# Setting biaxial strain in the (001) plane for a target volume per atom in Zr4CN3 (Pm-3m)

This entry seeks the biaxial strain in the (001) plane at which Zr4CN3 (Pm-3m) has a volume per atom of 12.03 Å³. A deviation of 0.05 Å³ is accepted. The runs use PBEsol in VASP. The permitted settings are -2.4, -1.2, 0, +1.2 and +2.4 %. Runs at other settings are not possible.

Run one is at −1.2 %. It gives 11.80 Å³.

It is known that stretching a crystal usually gives it more volume. The value reached so far is too low. The next run therefore uses 0 %. Its result is 12.04 Å³. The result matches the target of 12.03 Å³ within the tolerance. The search stops after two runs.